Adjustment of share of Sn replaced by Nb to set the density of states near the Fermi level of SnS2 (CdI2 type)

At which share of Sn replaced by Nb does the density of states near the Fermi level of SnS2 (CdI2 type) come to 0.409 states/eV per atom, within 0.020 states/eV per atom? Runs with r2SCAN+D3(BJ) in the unnamed code were made to find out. Runs were possible only at the following settings: 25, 50, 75 and 100 %.

The run at 25 % came first and gave 0.287 states/eV per atom.

With the first run already at the end of the available settings and its result too low, only one side was left to search. The run at 75 % followed and gave 0.453 states/eV per atom.

A straight line through the last two runs reached the target at about 62 %. The nearest setting available, 50 %, gave 0.359 states/eV per atom.

The search stopped here with no setting inside the tolerance. The target, 0.409 states/eV per atom, lay between the results of the adjacent settings 50 % and 75 %, and neither was within the tolerance. Of the two, 75 % was closer, with 0.453 states/eV per atom. A straight line between the results met the target at about 63 %.